## Identifying films with (110) faces that contain sulfur with a target ionisation energy

This study searches 12 films with (110) faces that contain sulfur for an ionisation energy of 6.29 eV within 0.05 eV. Each candidate is evaluated in turn with r2SCAN as implemented in the unnamed code. The candidates are listed below together with their mean nearest-neighbour distance, as obtained in earlier calculations.

```
candidate	crystal structure	film	mean nearest-neighbour distance (Å)
ZnS(110)	zinc blende	15.4 Å	2.30
Mg5Zn5Te6S4(110)	–	11 Å, S at the surface	2.49
InAgS2(110)	Pna2_1	10.6 Å	2.43
SnSeS(110)	–	8 Å, S at the surface	2.56
NaLuSeS(110)	I4_1md	11.9 Å	2.66
Pb2SeS(110)	P4mm	18.4 Å	2.80
AgGaS2(110)	I-42d	18.0 Å	2.33
Cd2SeS(110)	I-42d	6.3 Å	2.52
TaAgS3(110)	Cmcm	9.7 Å	2.43
Ga2Ag2TeS3(110)	–	8 Å, Te at the surface	2.38
Pb7Se2S5(110)	C2/m	8.2 Å	2.74
Sn3TeSe3S2(110)	–	8 Å, Te at the surface	2.60
```

The choice of candidates is guided by the observation, from earlier results for films with (110) faces that contain sulfur, that a larger mean nearest-neighbour distance tends to coincide with a lower ionisation energy.

The first candidate, InAgS2(110), gives an ionisation energy of 6.03 eV.

Since the result lies below the target, the next candidate should have a smaller mean nearest-neighbour distance. The choice is AgGaS2(110) (2.33 Å), giving 6.17 eV.

With the value too low, a smaller mean nearest-neighbour distance is sought, and ZnS(110) (2.30 Å) is selected. It returns 6.32 eV.

This crystal thus satisfies the target, and the search ends after three runs in total.